Finding the shear strain between [001] and [110] that gives Ag (fcc) a wanted mean nearest-neighbour distance

At which shear strain between [001] and [110] does the mean nearest-neighbour distance of Ag (fcc) reach 2.8871 Å, within 0.0020 Å? We answer this with r2SCAN calculations in the unnamed plane-wave code. Only the settings 0, +1.5, +3 and +4.5 % are available for runs.

A first run at 0 % gives 2.9036 Å. The first result, taken at an end of the range, was too high. That leaves settings on one side only, so we go on with +3 %, which yields 2.8728 Å. A linear estimate from the last two runs points to about +1.6 %, so we run at +1.5 %, the closest setting, and get 2.8882 Å. The search is done: +1.5 % gives 2.8882 Å, close enough to 2.8871 Å. It took three runs.

All runs described so far are collected in the following table in the order of calculation.

```
strain (%)  mean nearest-neighbour distance (Å)
0                                        2.9036
3                                        2.8728
1.5                                      2.8882
```